# Finding the biaxial strain in the (0001) plane that gives Mg6ZnO7 (R-3m) the wanted volume per atom

Using PET-MAD-S 1.6+D3(BJ) in UPET 0.3.1, we look for the biaxial strain in the (0001) plane at which Mg6ZnO7 (R-3m) has a volume per atom of 9.556 Å³, give or take 0.030 Å³. Calculations are only available at the following settings: -1.2, 0, +1.2 and +2.4 %.

To begin with, we calculate at 0 % and get 9.218 Å³. So far the result is too low. We know that stretching a crystal usually gives it more volume, and that points the search toward +1.2 %. The run with +1.2 % gave 9.397 Å³. A linear estimate based on the last two runs gives about +2.3 %. The closest available choice is +2.4 %, which yields 9.576 Å³. That is inside the tolerance for a target of 9.556 Å³, so we stop after three runs.

To keep things easy to follow, all runs are collected below in the order they were done.

| strain (%) | volume per atom (Å³) |
|---|---|
| 0 | 9.218 |
| 1.2 | 9.397 |
| 2.4 | 9.576 |